Search among crystals that contain germanium for a target maximum zone-centre phonon frequency without LO shift

Which of 10 crystals that contain germanium has a maximum zone-centre phonon frequency without LO shift of 183.9 cm⁻¹, within 8.0 cm⁻¹? The maximum zone-centre phonon frequency without LO shift is calculated with PET-OMAD-S in UPET, one candidate at a time. Each candidate's mean atomic mass, known beforehand, is listed below.

| candidate | structure | mean atomic mass (u) |
|---|---|---|
| CaAgGe | P-62m | 73.53 |
| IrRuGe2 | Pmc2_1 | 109.64 |
| SrZrSi2Ge2 | Imm2 | 63.38 |
| ZnCu2GeSe4 | I-42m | 72.62 |
| GePbC | P3m1 | 97.28 |
| Sc3GaGe | Pm-3m | 55.44 |
| Si4Ge5Pb | I-4m2 | 68.27 |
| Zr4Si3Ge | P2/m | 65.22 |
| GePb | zinc blende | 139.91 |
| Ge5Pb3 | Cm | 123.09 |

Guide for the search: among crystals that contain germanium, the mean atomic mass and the maximum zone-centre phonon frequency without LO shift have mostly moved in opposite directions in earlier results, a higher mean atomic mass going with a lower maximum zone-centre phonon frequency without LO shift.

Run 1: Zr4Si3Ge, with a maximum zone-centre phonon frequency without LO shift of 358.1 cm⁻¹.

Going to a higher mean atomic mass because the value is too high: GePbC, mean atomic mass 97.28 u, result 683.9 cm⁻¹.

Against the rule of thumb, GePbC ends up further from the target. Evidently the mean atomic mass alone does not decide it. Continuing the search. Going to a higher mean atomic mass because the value is too high: Ge5Pb3, mean atomic mass 123.09 u, result 244.5 cm⁻¹.

Result above target. Next candidate GePb, whose mean atomic mass of 139.91 u is higher. It gives 180.1 cm⁻¹.

This is the crystal sought (target 183.9 cm⁻¹). Search stopped after four runs.